We search 8 crystals of space group P4mm that contain ruthenium for a density of states near the Fermi level of 1.12 states/eV per atom within 0.02 states/eV per atom. The density of states near the Fermi level of each candidate is calculated separately with PBEsol in FLEUR. All crystal structures had previously been relaxed using PBE. The mean atomic mass is available for all candidates and appears in the following table.

```
candidate   mean atomic mass (u)
MnNi3Pt3Ru                   115
TiTaAlRu                      89
AlCoRuSn                      76
Ti3CoRuMo                     67
TaAlNiRu                      92
TiTaCoRu                      97
TiTaCuRu                      98
MnCoPtRu                     103
```

For crystals of space group P4mm that contain ruthenium, earlier results link the mean atomic mass to the density of states near the Fermi level. Those with a higher mean atomic mass mostly have a higher density of states near the Fermi level. The search makes use of this trend. Starting with TiTaCoRu, the result is 0.79 states/eV per atom. This result is too low, so the next candidate should have a higher mean atomic mass. It is MnNi3Pt3Ru, with a mean atomic mass of 115 u, and gives 1.36 states/eV per atom. From a straight line through the last two results, the target lies at a mean atomic mass of about 107 u. The next candidate is MnCoPtRu, with 103 u. Its result is 1.12 states/eV per atom. This crystal is the one that was sought. Its value matches the target of 1.12 states/eV per atom within the tolerance.